## Choosing the share of Se replaced by P at which Bi2Se3 (R-3m) attains a required lattice parameter c

We want the share of Se replaced by P at which Bi2Se3 (R-3m) has a lattice parameter c of 28.42 Å, within 0.02 Å. To find it, runs are made with PBE+D3(BJ) in the unnamed plane-wave code. A run may be requested at 0, 4.76, 8.33 and 16.67 %, but not at any other setting.

At 4.76 %, the starting point, the result is 28.36 Å. The value is too low. A single run cannot tell us in which direction to move, so we try 16.67 % next, which gives 27.99 Å. Since the last step took us the wrong way, the next run is on the other side, at 0 %. It yields 28.42 Å. Since this is close enough to 28.42 Å, the search ends at this point.